Task: among 12 crystals of 5 elements, find one with a minimum direct gap of 4.4 eV, within 0.2 eV. The minimum direct gap is calculated one candidate at a time with HSE06@PBE in GPAW. Geometries were taken from PBEsol relaxations done before these calculations. Known in advance, the mean atomic mass of each candidate is listed below:

| candidate | structure | mean atomic mass (u) |
|---|---|---|
| BaNaZrBiO6 | F-43m | 55.7 |
| Cs3KIBrCl2 | P4/mmm | 89.4 |
| Ba3TaGa3Si2O14 | P321 | 47.1 |
| Cs4NaLiSb2Cl12 | I4/mmm | 61.5 |
| CsKY2Cd2N4 | I-42m | 63.1 |
| Rb2SnPbIBr5 | Pmmm | 102.3 |
| Al3In3SbAs3P2 | P31m | 69.5 |
| Cd4Si2GeSnN8 | P1 | 50.6 |
| NaLiIn4Ag2S8 | C2 | 60.1 |
| ZnCdC4S4N4 | I-4 | 29.3 |
| Mg2Zn2SiGeO8 | Imm2 | 29.1 |
| BaGaBH2O3 | P6_3/m | 33.5 |

In earlier results on crystals of 5 elements, mean atomic masses and minimum direct gaps mostly move in opposite directions: a higher mean atomic mass, a smaller minimum direct gap. That guides the choice.

Cd4Si2GeSnN8 comes first, with a minimum direct gap of 2.3 eV.

To bring the value up, the next candidate has a lower mean atomic mass: Mg2Zn2SiGeO8 (29.1 u). It returns 4.5 eV.

This is the crystal that was looked for.